The aim was to identify the share of Mg replaced by Be at which MgGeP2 (I-42d) has a volume per atom of 20.77 Å³, within 0.20 Å³. To this end, r2SCAN calculations were carried out with VASP. Runs can be performed only at the settings 0, 25, 50, 75 and 100 %, and no intermediate values are accessible.

A value of 19.69 Å³ resulted from the initial run at 50 %.

As the result fell short of the target and one run does not indicate the direction, a second calculation was performed at 100 %, yielding 17.47 Å³.

Linear estimation from the last two runs gives approximately 26 %. The calculation was therefore performed at 25 %, the nearest setting available, and gave 20.89 Å³.

The target of 20.77 Å³ is thus met within the tolerance, and the search was concluded after three runs.